Among 10 crystals of space group Cm, I am looking for one with a minimum optical phonon frequency of 57 cm⁻¹, within 4 cm⁻¹. I calculate the minimum optical phonon frequency one candidate at a time with PET-OMat-S in UPET.

I start from earlier calculations, which give the bulk modulus for every candidate:

```
candidate    bulk modulus (GPa)
In5BP6                    66.59
Si4Ge7Sn                  61.73
Zr2TaCo3                 148.60
Al3In3As4P2               60.46
Sn2Bi2Se5                 30.55
ZnCdHg4S6                 51.97
TaMo2CN2                 347.56
Ta2CrW3C6                335.82
Al5GaInAs7                62.71
CaCu2SnSe3S               48.93
```

For crystals of space group Cm, the minimum optical phonon frequency is mostly higher where the bulk modulus is higher, according to earlier results. This guided my choice. The first calculation, for CaCu2SnSe3S, gives 43 cm⁻¹. The value is below the target. I therefore chose Al5GaInAs7, with its higher bulk modulus of 62.71 GPa, and got 50 cm⁻¹. Since the result is too low, I moved to In5BP6, whose bulk modulus is higher at 66.59 GPa. The result is 60 cm⁻¹. This crystal meets the target of 57 cm⁻¹, and I stopped the search here.